To find the thickness of a film with (110) faces at which AgIO4 (I-42m) has a mean nearest-neighbour distance of 1.8975 Å (within 0.0008 Å), I ran PBE calculations in VASP 6.6.1. Only 3.7, 7.4, 11.1 and 14.7 Å are available as settings for the runs.

A first calculation at 7.4 Å returns 1.8917 Å. That is too low, and one run does not show which way to go, so the second run is at 14.7 Å. It gives 1.8993 Å. Since the results at 7.4 Å and 14.7 Å bracket the target, I ran 11.1 Å next, which lies between them. It gives 1.8970 Å. That result is within the tolerance of the target, which ends the search.